**Finding the share of Ge replaced by Al that gives RuGe (CsCl type) a target Debye temperature**

We look for the share of Ge replaced by Al at which RuGe (CsCl type) has a Debye temperature of 365.56 K, within 7.00 K, and run PBE calculations in the unnamed code to find it. Runs exist only at the following settings: 0, 25, 50, 75 and 100 %.

The first run, at 25 %, gives 393.82 K.

That is too high, and one run does not show which way to go, so a second run follows at 75 %. It gives 492.26 K.

Drawing a straight line through the last two results, we expect the target at about 11 %. The run at 0 %, the nearest option, yields 362.27 K.

That matches the target of 365.56 K within the tolerance, and the search ends after three runs.

The following table records all runs from this section in the order they ran.

```
share replaced (%)  elastic Debye temperature (K)
25                                         393.82
75                                         492.26
0                                          362.27
```